Which of 10 crystals that contain selenium has a formation energy of −0.6345 eV/atom, within 0.0200 eV/atom? The formation energy is calculated with WC in SIESTA, one candidate at a time. Each candidate's mean atomic mass is given below. It does not need to be calculated:

| candidate | structure | mean atomic mass (u) |
|---|---|---|
| GaIn3Te2Se2 | F222 | 103.42 |
| W2MoSe9 | Cmmm | 97.86 |
| Li2HgSiSe4 | I-42m | 69.80 |
| Mg3CdSe2S2 | Pm | 50.92 |
| ZnHgSeS | P3m1 | 94.25 |
| Zn3Hg2SeS4 | R3m | 80.45 |
| Mg2Zn2Te3Se | Pmm2 | 80.14 |
| Al2CuSe4 | spinel | 61.91 |
| Pb8TeSeS6 | R-3m | 128.53 |
| Al2AgAsSe2 | I-4m2 | 65.78 |

Among crystals that contain selenium, earlier results show that a higher mean atomic mass mostly goes with a higher formation energy. We use this to choose the next candidate.

We start with Zn3Hg2SeS4. Its formation energy comes out as −0.5020 eV/atom. Too high. A lower mean atomic mass is needed, so Li2HgSiSe4 (69.80 u) is next, giving −0.7723 eV/atom. The last two results, joined by a straight line, point to a mean atomic mass of about 75.23 u. Of those left, Mg2Zn2Te3Se with 80.14 u is nearest. It yields −0.6258 eV/atom. That is close enough to −0.6345 eV/atom: Mg2Zn2Te3Se gives −0.6258 eV/atom, and three runs were needed.